# A target minimum direct gap for Ga6Te3Se2S (single layer) and the biaxial strain in its plane that yields it

Which biaxial strain in its plane gives Ga6Te3Se2S (single layer) a minimum direct gap of 1.44 eV? A result within 0.01 eV counts as a hit. Runs are made with PBE in VASP. Settings in between cannot be run. The allowed settings are 0, +1, +2 and +3 %.

A first run at 0 % gives 1.49 eV. The first run used the setting at one end of the range, and its result was too high. Only settings on one side of it are left. The next run uses +1 %. It gives 1.44 eV. The value lies within the tolerance. We stop after two runs.